# Target band gap within crystals that contain zirconium: candidate search

Among 8 crystals that contain zirconium, one with a band gap of 3.7 eV within 0.1 eV is searched for. Each candidate is calculated in turn with PW91 using VASP 6.6.1. Prior to these calculations, the structures had been relaxed with PBE. Each candidate is listed below together with its known mean atomic mass.

```
candidate	mean atomic mass (u)
Sr2ZrTiO6 (I4/m)	41.03
Ba2ZrTiO6 (P4/mmm)	50.97
Zr2Hf3N5 (Immm)	78.80
ZrHfSi2O8 (Pm)	37.82
ZrTiGe2 (Pmmn)	71.09
ZrO2 (P2_1/c)	41.07
ZrNbSiC (R3m)	56.06
ZrZnP (P-62m)	62.53
```

For crystals that contain zirconium, earlier calculations indicate that the band gap is mostly smaller where the mean atomic mass is higher. Candidates are selected with this in mind.

1. A band gap of 0.0 eV is obtained for Zr2Hf3N5, the first candidate.
2. Too low. A lower mean atomic mass is chosen next, that of Ba2ZrTiO6 (50.97 u), which yields 2.2 eV.
3. The result is too low. ZrHfSi2O8, whose mean atomic mass is lower at 37.82 u, follows and gives 4.2 eV.
4. A straight line through the last two points meets the target at a mean atomic mass of about 41.11 u. The nearest remaining crystal is ZrO2 (41.07 u), which gives 3.7 eV.

With four runs made in total, this crystal is identified as the one sought.